Which strain along [100] under uniaxial stress brings the density of Zr3CN2 (C2/m) to 6.805 g/cm³ within 0.006 g/cm³? SevenNet-l3i5 runs in SevenNet decide it. Runs are possible only at 0, +1, +2 and +3 %.

At +1 % the result is 6.851 g/cm³. So far the value is too high. It is known that stretching a crystal usually lowers its density, so the next run uses +2 % and gives 6.820 g/cm³.

Still short of the target. Continuing to +3 % gives 6.788 g/cm³. No match. The target of 6.805 g/cm³ sits between the results for the adjacent settings +2 % and +3 %, both outside tolerance. +2 % is closest with 6.820 g/cm³. A straight line between the two results meets the target at roughly +2.5 %.